We ask at which share of Ge replaced by Sn the lattice parameter c of SiGe (Pmma) reaches 5.86 Å, within 0.03 Å. We answer this with PBE calculations in VASP 6.6.1. Calculations are available only at 0, 25, 50, 75 and 100 %.

At 0 %, the first calculation yields 5.60 Å. The opening run, at an extreme setting, returns too low a value. This leaves settings on one side only. With 50 %, the result is 5.86 Å. It matches 5.86 Å within the tolerance. The search ends after two runs.